We searched 11 crystals that contain germanium for one with a minimum direct gap of 4.844 eV, within 0.200 eV. Each candidate was calculated in turn with r2SCAN+rVV10 in VASP. The crystal structures had been relaxed beforehand with r2SCAN.

The known mean atomic mass of every candidate is listed below.

```
candidate	structure	mean atomic mass (u)
MnGeO3	R-3	35.1
HfSi2GeO8	P3	36.3
ZrSi2GeO8	P3	29.0
Sc2Ge2Te3S2	Cm	75.8
TiSi2GeO8	P3	25.4
ZrGeTe4	Cmc2_1	112.4
Ge5SnN8	R-3m	42.4
TiSi2GeO8	Immm	25.4
Hf2NiPtGe2	P-4m2	126.0
Zr2SiGeO8	I-4	34.3
BeGeAs2	I-42d	57.9
```

For crystals that contain germanium, earlier results show that the minimum direct gap is mostly smaller where the mean atomic mass is higher. The search made use of this.

ZrSi2GeO8 was calculated first. It gives 5.181 eV. The value is too high. The next candidate, Zr2SiGeO8, has a higher mean atomic mass of 34.3 u and gives 4.822 eV. The result lies within the tolerance. This crystal is the one sought for a target of 4.844 eV, found after two runs.